To find which of 10 crystals that contain bromine reaches an effective electron mass of 0.241 mₑ to within 0.008 mₑ, candidates were calculated in turn using PBEsol as implemented in VASP. Earlier calculations give the band gap for each candidate, as shown below.

```
candidate    structure  band gap (eV)
Na4Br3Cl         Pm-3m            4.3
Ag3Br2Cl         P-6m2            0.5
Sr2Br2O           Cmmm            3.2
CsSrBr2Cl           Pm            4.4
Cs2Mg2I3Br3      P-6m2            3.5
Cs2Sn2BrCl5       Cmmm            0.5
NaCdHBr2          Pmmm            1.5
Cs2AgBiIBr5       I4mm            1.0
RbSr2AsBr2       P-6m2            0.5
NaAuBr2           R-3m            0.7
```

In earlier results for crystals that contain bromine, the band gap and the effective electron mass mostly rise together, and this relation guided which candidate came next.

1. A calculation for CsSrBr2Cl, the first candidate, yields 0.371 mₑ.
2. The result lies above the target, and the search moves to a smaller band gap. For NaCdHBr2 (1.5 eV) the calculation yields 0.373 mₑ.
3. For NaCdHBr2, the value went in the opposite direction to that expected, so the band gap alone does not determine the outcome. Since the value exceeds the target, the next candidate is Ag3Br2Cl, whose band gap is smaller at 0.5 eV. Its result is 0.181 mₑ.
4. Drawing a straight line through the last two points suggests a band gap of roughly 0.8 eV, and NaAuBr2, at 0.7 eV, is the closest candidate left. Its value is 0.237 mₑ.

This crystal is therefore the one that was sought, and the search ended there.